Searching among crystals that contain tungsten for a chosen maximum zone-centre phonon frequency without LO shift

Which of 13 crystals that contain tungsten has a maximum zone-centre phonon frequency without LO shift of 999.91 cm⁻¹, to within 30.00 cm⁻¹? To find out, the maximum zone-centre phonon frequency without LO shift is calculated for one candidate at a time with PBE in SIESTA.

For every candidate, the mean atomic mass is known in advance:

```
candidate   structure  mean atomic mass (u)
TiWO4            Cmmm                  49.3
WO3            P4/ncc                  58.0
MnWO4            Cmmm                  50.5
TiNbW2O8         Pmmm                  53.0
WMoO6            P4mm                  47.0
WO3              Cmcm                  58.0
WSi2           I4/mmm                  80.0
NbW              Cmmm                 138.4
Ir3W       Cu3Au type                 190.1
WMo2Si6          C222                  60.5
ReW              Cmmm                 185.0
TaWMo2          F-43m                 139.2
WSnS5            I4mm                  66.1
```

For crystals that contain tungsten, past results indicate that the mean atomic mass and the maximum zone-centre phonon frequency without LO shift tend to move in opposite directions. A higher mean atomic mass therefore points to a lower maximum zone-centre phonon frequency without LO shift, which informs the next choice. We start with TiWO4, which gives 662.02 cm⁻¹. The last result is too low. Going to a lower mean atomic mass means WMoO6, with 47.0 u, and its result is 990.07 cm⁻¹. With that result, the search has found its crystal, after two runs.